The question is which of 10 crystals of space group R3 that contain oxygen has a transverse speed of sound of 3.048 km/s, within 0.060 km/s. I calculated candidates one at a time using MACE-MPA-0 in MACE.

I had the mean atomic mass for every candidate beforehand. Here it is:

| candidate | mean atomic mass (u) |
|---|---|
| InFeBi2O6 | 68 |
| Y2ScAlO6 | 35 |
| LaYCr2O6 | 43 |
| Zr2FeCuO6 | 40 |
| GaFeBi2O6 | 64 |
| ZnCdGeSnO6 | 47 |
| Hf2AlCuO6 | 54 |
| AlFeBi2O6 | 60 |
| AlGa4In3O12 | 42 |
| KHgAs3O6 | 51 |

Among crystals of space group R3 that contain oxygen, a higher mean atomic mass has mostly gone with a lower transverse speed of sound in earlier results, so I let that guide which candidate to try.

For InFeBi2O6, the first one I calculated, the transverse speed of sound is 2.151 km/s. Since the result is below the target, I picked Hf2AlCuO6, with a lower mean atomic mass of 54 u. Its result is 2.909 km/s. The linear estimate from the last two points gives a mean atomic mass of about 51 u. Of the remaining crystals, KHgAs3O6 comes closest at 51 u, with 1.017 km/s. For KHgAs3O6 the value went the wrong way despite its mean atomic mass. The rule of thumb does not hold every time, and I carried on. Since the result is below the target, I picked Y2ScAlO6, with a lower mean atomic mass of 35 u. Its result is 3.954 km/s. By a straight line through the two latest results, the target lies near a mean atomic mass of 40 u. So next is Zr2FeCuO6, at 40 u: 3.018 km/s. This crystal is the match, and the search is finished after five runs.